We look for the biaxial strain in the (100) plane at which the mean nearest-neighbour distance of ScNbH2 (Pmmm) equals 1.9666 Å, allowing a tolerance of 0.0010 Å. The answer comes from calculations with PET-MAD-S 1.6 in UPET. The runs were limited to 0, +1.2, +2.4 and +3.6 %, and any answer has to be chosen from among these settings.

We begin at 0 %, where the calculation gives 1.9471 Å. The value so far is too low. Since stretching a crystal usually moves its atoms apart, the next setting to try is +2.4 %, which gives 1.9664 Å. The value is within the tolerance, which completes the search after two runs.